**Finding the biaxial strain in the (0001) plane at which SiGe (R3m) reaches a target band gap**

The aim is to find the biaxial strain in the (0001) plane at which SiGe (R3m) has a band gap of 0.564 eV, to within 0.020 eV. I use r2SCAN+rVV10 in VASP 6.6.1. The geometries come from an earlier relaxation with PBEsol. Runs are available at 0, +0.8, +1.6 and +2.4 % and at no other settings.

My first run is at 0 %. It gives 0.668 eV.

My first run used the setting at one end of the range, and its result came out too high. That leaves only settings on one side, so I ran +0.8 % next, which gives 0.577 eV. It matches the target of 0.564 eV within the tolerance. Search complete.